Among 17 crystals that contain lanthanum, a crystal with a maximum zone-centre phonon frequency without LO shift of 274 cm⁻¹ within 20 cm⁻¹ is sought. The candidates are calculated one after another with MACE-MPA-0 in MACE 0.3.16.

The mean nearest-neighbour distance of each candidate, known from earlier calculations, is listed in the following table.

```
candidate              mean nearest-neighbour distance (Å)
KLaNbBiO6 (F-43m)                                   2.2343
La4BiSbS4 (P4/mmm)                                  2.9899
LaAl3O6 (R3)                                        1.9464
La4S3O3 (P2/m)                                      2.5635
La2YGaO6 (R-3)                                      2.1208
La3TiAl2O9 (P4/mmm)                                 2.0676
La3TiO6 (Pm)                                        2.2159
LaNbS4 (I4_1/a)                                     2.4247
La2ScInO6 (Fm-3m)                                   2.2127
La2VCrO6 (P4/mmm)                                   2.1255
La2GePbO6 (I4/m)                                    2.0709
La2Ag2Si3O10 (I4/mmm)                               1.9308
La2PdPtSi4 (Amm2)                                   2.6304
LaYMgO4 (I4mm)                                      2.0917
La2YTi3O9 (P4/mmm)                                  2.1218
La3Al2FeO9 (Cmmm)                                   2.0585
LaBi3O8 (Cm)                                        2.1599
```

Earlier results for crystals that contain lanthanum show that those with a larger mean nearest-neighbour distance mostly have a lower maximum zone-centre phonon frequency without LO shift. This trend was used to guide the choice of candidates. Calculation of La3TiAl2O9 as the first candidate yields 666 cm⁻¹. The value is too high, and La2PdPtSi4, having a larger mean nearest-neighbour distance of 2.6304 Å, is therefore examined. It gives 343 cm⁻¹. The result lies above the target. Accordingly, La4BiSbS4, whose mean nearest-neighbour distance of 2.9899 Å is larger, is calculated next and gives 280 cm⁻¹. The target of 274 cm⁻¹ is reached within the tolerance, and the search was completed after three runs with this crystal.